The task is to find the pressure that brings the lattice parameter a of TiO2 (I4_1/amd) to 3.7544 Å. A deviation of up to 0.0010 Å is accepted. We use Buckingham in LAMMPS 22 Jul 2025. We can compute results at 0, 2, 4 and 6 GPa, and at no other setting.

At 0 GPa, the first run yields 3.7705 Å. The current result is too high. Because pressure usually shortens the lattice parameters, the search turned to 4 GPa, which gave 3.7542 Å. This meets the target of 3.7544 Å within the tolerance. The search ends after two runs. An interpolation between the runs gives about 3.95 GPa for exactly 3.7544 Å.